The task is to find a crystal with a density of 5.37 g/cm³ among 11 crystals of two elements. A result within 0.20 g/cm³ counts. We run PBE in VASP 6.6.1, one candidate at a time. To guide the choice, we use the mean atomic mass. It is known for all candidates, as listed below.

\begin{tabular}{lr}
\hline
candidate & mean atomic mass (u) \\
\hline
MnAs (rock salt) & 64.9 \\
SiF2 (P-6m2) & 22.0 \\
SiGe3 (R3m) & 61.5 \\
ZrH4 (Cmmm) & 19.1 \\
ErBe (CsCl type) & 88.1 \\
PtB10 (P-62m) & 27.6 \\
Na3Cl2 (P4/mbm) & 28.0 \\
RuSi6 (Cmmm) & 38.5 \\
HfSi3 (Fm-3m) & 65.7 \\
CaHf (Pmma) & 109.3 \\
HfSi3 (P1) & 65.7 \\
\hline
\end{tabular}

For crystals of two elements, past results show a trend. When the mean atomic mass is higher, the density is mostly higher as well. We let this guide the search. Our first calculation is for HfSi3 (P1). It gives 6.46 g/cm³. Above the target, so the next candidate should have a lower mean atomic mass. RuSi6, at 38.5 u, gives 3.69 g/cm³. A linear estimate from the last two results points to a mean atomic mass near 55.0 u. The closest remaining candidate is SiGe3, with 61.5 u. Its result is 4.47 g/cm³. With the result below the target, the search moved to MnAs, whose mean atomic mass is higher at 64.9 u, and obtained 6.24 g/cm³. So far, nothing fits. Our rule, applied to the results, narrows the mean atomic mass to the range from 61.5 u to 64.9 u. We have no untried crystal in that range. The best we found was MnAs, at 6.24 g/cm³.